**Choosing biaxial strain in the (001) plane to set the mean nearest-neighbour distance of BaAl4 (I4/mmm)**

I search for the biaxial strain in the (001) plane that brings the mean nearest-neighbour distance of BaAl4 (I4/mmm) to 2.866 Å ± 0.002 Å, calculating with PBEsol in VASP 6.6.1. Runs are available at 0, +1.5, +3 and +4.5 % and at no other settings.

The first run, at 0 %, gives 2.842 Å.

Result so far: too low. It is known that stretching a crystal usually moves its atoms apart, which points to +1.5 %. That run gives 2.854 Å.

Drawing a straight line through the last two results puts the target near +3.0 %. At +3 %, the nearest setting, I obtain 2.865 Å.

That is within the tolerance, so the search ends here.

The table below lists every run described above, in the order I made them.

| strain (%) | mean nearest-neighbour distance (Å) |
|---|---|
| 0 | 2.842 |
| 1.5 | 2.854 |
| 3 | 2.865 |